Reaching a target density of states near the Fermi level for ReMoTe2S2 (single layer) by adjusting the strain along a shortest lattice vector under uniaxial stress

Here is our question. At which strain along a shortest lattice vector under uniaxial stress does the density of states near the Fermi level of ReMoTe2S2 (single layer) reach 0.445 states/eV per atom, within 0.008 states/eV per atom? We answer it with PBEsol calculations in VASP. Keep in mind that only a few settings are available. They are -2.4, -1.2, 0, +1.2 and +2.4 %.

First we try 0 %. We obtain 0.489 states/eV per atom. We are too high. A single run cannot show the right direction. The second run, at +1.2 %, gives 0.528 states/eV per atom. A linear estimate from the last two runs points to about −1.4 %. We cannot use that exact value. The closest setting is −1.2 %, and it gives 0.451 states/eV per atom. This is within the tolerance. So the search stops here.